Calculations with PET-OMAD-S in UPET locate the biaxial strain in its plane that brings the maximum zone-centre phonon frequency without LO shift of BiTeI (single layer) to 151.50 cm⁻¹, within 0.40 cm⁻¹. Results are available solely for -0.75, 0, +0.75 and +1.5 %.

Initially, at 0 %, the value is 149.01 cm⁻¹.

As the value is too low and the trend unknown, a second run at -0.75 % yields 151.70 cm⁻¹.

The target of 151.50 cm⁻¹ is thus met within the tolerance.

The exact target of 151.50 cm⁻¹ corresponds, by interpolation, to about -0.694 %.